The mean nearest-neighbour distance of Ba2Sn3PbO9 (P4/mmm) should come to 2.218 Å, give or take 0.001 Å. We vary the shear strain between [100] and [001] and compute the mean nearest-neighbour distance with PET-MAD-S 1.6 in UPET. Calculations exist for 0, +1.2, +2.4 and +3.6 % and for no other settings.

First run: 0 %, giving 2.220 Å.
After a first run at the end of the range that came out too high, only one direction is left. +1.2 % gives 2.218 Å.
This is within the tolerance, so the search ends.